Target: a density of 3.9 g/cm³, within 0.2 g/cm³. The candidates are 9 crystals of space group P-3m1. Their density is calculated one by one with SevenNet-0+D3(BJ) in SevenNet.

Each candidate's mean atomic mass is given in the following table.

<table>
<tr><th>candidate</th><th>mean atomic mass (u)</th></tr>
<tr><td>K3NaTe2O8</td><td>37.4</td></tr>
<tr><td>K2BaMgP2O8</td><td>30.7</td></tr>
<tr><td>K3NaSe2O8</td><td>30.4</td></tr>
<tr><td>MgB2Cl8</td><td>30.0</td></tr>
<tr><td>K3NaS2O8</td><td>23.7</td></tr>
<tr><td>WMoS4</td><td>68.0</td></tr>
<tr><td>TiP2O6F2</td><td>22.2</td></tr>
<tr><td>MoTeS</td><td>85.2</td></tr>
<tr><td>Mg2SiO4</td><td>20.1</td></tr>
</table>

Earlier results cover crystals of space group P-3m1. In them, a higher density usually accompanies a higher mean atomic mass. That trend guides which candidate comes next. The first candidate is Mg2SiO4. Its density comes out at 3.2 g/cm³. The result is below the target. So a crystal with a higher mean atomic mass comes next: MgB2Cl8, at 30.0 u. It yields 2.0 g/cm³. Against the rule of thumb, MgB2Cl8 moved the value away from the target. The mean atomic mass does not settle everything. The search carries on. To bring the value up, the next candidate needs a higher mean atomic mass. That is WMoS4, with 68.0 u, which gives 6.6 g/cm³. The result is too high. Next comes K2BaMgP2O8, with a lower mean atomic mass of 30.7 u. Its value is 3.8 g/cm³. This crystal is the one sought. The search ends.